The search covers 12 crystals of space group P4mm that contain copper for a longitudinal speed of sound of 4.681 km/s, within 0.100 km/s. Each candidate is run separately with PET-OMat-S in UPET.

The mean atomic mass of each candidate is already known:

| candidate | mean atomic mass (u) |
|---|---|
| Al3Co3CuPt | 64.55 |
| TiTaCuRu | 98.36 |
| Ti2Al2Ni2CuRu | 53.96 |
| Cu3TeSe | 79.44 |
| Mn2Cu2AsP | 57.14 |
| TaAlCu2 | 83.76 |
| AlCoCuPt | 86.14 |
| Co2Cu2AsP | 58.48 |
| CuPtIrRu | 137.98 |
| Cu3Se2 | 69.72 |
| Al3CoNiCu | 43.69 |
| Al3NiCuRu | 50.71 |

The choice is guided by earlier results for crystals of space group P4mm that contain copper: a higher mean atomic mass has mostly come with a lower longitudinal speed of sound.

Al3CoNiCu comes first. Its longitudinal speed of sound is 6.352 km/s.

To come down, the next choice is AlCoCuPt, whose mean atomic mass of 86.14 u is higher. It gives 4.670 km/s.

This crystal fits the target, so the search stops here.